For Al4CuRh (Cmmm), the question was which pressure would bring the volume per atom to 14.91 Å³, within 0.09 Å³. Runs with vdW-DF-C09 in SIESTA were made to settle it. The available settings were 0, 5, 10 and 15 GPa, and no calculations were made between or beyond them.

The search started with a run at 0 GPa, which gave 16.68 Å³. At this stage the value was too high. It is known that pressure lowers the volume per atom. The search therefore continued with 10 GPa, and the result was 15.43 Å³.

A straight line through the last two runs reached the target at about 14.2 GPa. The nearest available setting was 15 GPa, which gave 14.94 Å³. The result was close enough to 14.91 Å³, within the tolerance, and the search stopped here.